**Choosing the biaxial strain in the (001) plane that gives MnFe3 (C2/m) a wanted volume per atom**

This search concerns MnFe3 (C2/m) and its volume per atom. The target is 11.10 Å³, with a tolerance of 0.02 Å³. The setting to vary is the biaxial strain in the (001) plane, and the runs use PET-OMat-S in UPET 0.3.1. We can run calculations at the following settings only: -1, 0, +1 and +2 %.

A first calculation at -1 % yields 10.77 Å³. The current value is too low. From physics, stretching a crystal usually gives it more volume. The search therefore moves to +1 %. This run gives 11.10 Å³. This value is close enough to 11.10 Å³. The search ends after two runs.